### Screening crystals that contain carbon for a chosen density

Among 10 crystals that contain carbon, I want the one whose density comes to 8.495 g/cm³ within 0.200 g/cm³. The density is calculated with PET-OMAD-S in UPET 0.3.1, candidate by candidate. Known mean atomic mass of each candidate:

```
candidate          mean atomic mass (u)
BaMgC2O6 (R-3m)                   28.17
Ca3Mg5C16 (Fmmm)                  18.08
Ti4AlCdC2 (P-6m2)                 44.36
Si5Ge4SnC2 (Pm)                   47.81
Zr4HfCN4 (R-3m)                   61.14
NbRuCN (P-6m2)                    55.00
CdCN2 (R-3m)                      38.11
SrTiB4C4 (P4/m)                   22.68
Zr4CN3 (Cmmm)                     52.37
TaVWC3 (P3m1)                     75.29
```

I go by a trend from earlier results for crystals that contain carbon: the ones with a higher mean atomic mass mostly also have a higher density.

I begin with NbRuCN and get 7.737 g/cm³. That is below the target. I move to a higher mean atomic mass and take Zr4HfCN4 (61.14 u), which gives 8.542 g/cm³. That is the one. I stop here.